Calculations with PBEsol in Quantum ESPRESSO were used to establish at which strain along [0001] under uniaxial stress the phonon-limited hole mobility at 300 K of GaN (wurtzite) comes to 91.04 cm²/(V s), with a tolerance of 5.00 cm²/(V s). The mobility also draws on other calculations: HSE06 bands from VASP, and GGA electron–phonon couplings from Quantum ESPRESSO. Runs can be carried out at -3.6, -2.4, -1.2 and 0 % and at no other settings.

The first setting tested was 0 %, giving 59.94 cm²/(V s). The first run was made at the extreme end of the available settings, and its result was too low. Only settings on one side therefore remain, and -2.4 % was taken next. It gave 141.25 cm²/(V s).

Joining the last two results by a straight line puts the target at roughly -0.9 %. At -1.2 %, the nearest available setting, the result was 88.89 cm²/(V s). At -1.2 %, the result of 88.89 cm²/(V s) satisfies the target of 91.04 cm²/(V s). In total, three runs were needed.

The sequence of runs is reproduced in the table that follows.

```
strain (%)	hole mobility at 300 K (cm²/(V s))
0	59.94
-2.4	141.25
-1.2	88.89
```